Target: a shear modulus of 123 GPa ± 2 GPa, sought among 13 crystals of space group Pmmm. Each candidate is a separate rigid-ion Morse calculation in LAMMPS.

Previous calculations supply the volume per atom of each candidate, shown in the table that follows.

| candidate | volume per atom (Å³) |
|---|---|
| Ti2GeSnO8 | 10.6 |
| Ti2SiSnO8 | 10.3 |
| BaSrTiSnO6 | 13.1 |
| ZrGeO4 | 11.2 |
| ZrSiGe2O8 | 10.1 |
| TiSnO4 | 11.2 |
| BaSrZrTiO6 | 13.5 |
| Si3SnO8 | 9.2 |
| ZrSiGeSnO8 | 10.7 |
| GeSnO4 | 10.7 |
| TiGeO4 | 9.9 |
| TiSiO4 | 9.4 |
| SiGeSn6O16 | 11.2 |

The choice was guided by earlier results for crystals of space group Pmmm: where the volume per atom is larger, the shear modulus is mostly lower.

A first calculation for TiGeO4 returns 146 GPa.

As the result exceeds the target, the next candidate has a larger volume per atom. ZrGeO4 (11.2 Å³) yields 122 GPa.

This crystal meets the target within the tolerance, and the search finished after two runs.